Biaxial strain in its plane required for a target ionisation energy in LaBiS2O (single layer)

The biaxial strain in its plane at which the ionisation energy of LaBiS2O (single layer) reaches 5.214 eV, within 0.009 eV, is sought by calculations with revPBE+D3(BJ) in SIESTA. All structures had previously been relaxed using PBE. The available settings are limited to -1.6, -0.8, 0, +0.8 and +1.6 %.

A value of 5.154 eV results from the initial run at 0 %. The value lies below the target. To establish the direction, a further run is made at -1.6 %, which gives 5.060 eV. The last two runs, joined by a straight line, point to about +1.02 %. The nearest setting that can be used is +0.8 %, where 5.199 eV is found. The last step went the right way but not far enough, so +1.6 %, further on, is run next. It gives 5.242 eV. 5.214 eV is bracketed by the results for +0.8 % and +1.6 %, two neighbouring settings, but neither result is within the tolerance, so no setting is found. The nearest result, 5.199 eV, was obtained for +0.8 %. Interpolation along a straight line between the two gives about +1.08 %.